**Searching crystals of space group P-4m2 for a target minimum direct gap**

Using HSEsol in VASP, we calculate the minimum direct gap of 9 crystals of space group P-4m2 one by one until we find a value within 0.200 eV of 5.221 eV. Keep in mind that the geometries come from an earlier relaxation with PBEsol.

The candidates and their known mean atomic mass are listed below.

| candidate | mean atomic mass (u) |
|---|---|
| ZrHfSi2O8 | 37.82 |
| GaInN2 | 53.14 |
| Si3Ge4Sn | 61.69 |
| HgSnS2 | 95.86 |
| Ga2SbAs | 84.03 |
| Ga2SbP | 73.05 |
| In2SbP | 95.59 |
| Al2SbP | 51.67 |
| Li4Ti2SiGeO10 | 21.34 |

Among crystals of space group P-4m2, a higher mean atomic mass has mostly gone with a smaller minimum direct gap in earlier results, and this guides which candidate to try next.

Starting with GaInN2, we obtain 1.369 eV. That is below the target, so the next candidate should have a lower mean atomic mass: Li4Ti2SiGeO10, whose mean atomic mass is 21.34 u. It gives 5.646 eV. That is above the target, so the next candidate should have a higher mean atomic mass: ZrHfSi2O8, whose mean atomic mass is 37.82 u. It gives 5.162 eV. That meets the requirement, and this crystal is the one the search was after. The search took three runs.